# Maximum zone-centre phonon frequency without LO shift of InAlN2 (Pmn2_1) as a function of pressure

We determine, with MACE-MPA-0 in MACE 0.3.16, the pressure at which InAlN2 (Pmn2_1) attains a maximum zone-centre phonon frequency without LO shift of 701.43 cm⁻¹ to within 2.00 cm⁻¹. The accessible settings are restricted to 0, 1.5, 3, 4.5 and 6 GPa.

At 6 GPa, the result is 744.02 cm⁻¹. The first run, at an extreme setting, gave a value too high, so only settings on one side remain. 4.5 GPa is next and gives 734.08 cm⁻¹.

A linear estimate from the last two runs points to about -0.4 GPa. We run the nearest setting, 0 GPa, and obtain 702.50 cm⁻¹. This is within tolerance of the target, and no further runs are needed.

Below, each run is listed in the order in which it was made.

```
pressure (GPa)	max. phonon at Γ, no LO shift (cm⁻¹)
6	744.02
4.5	734.08
0	702.50
```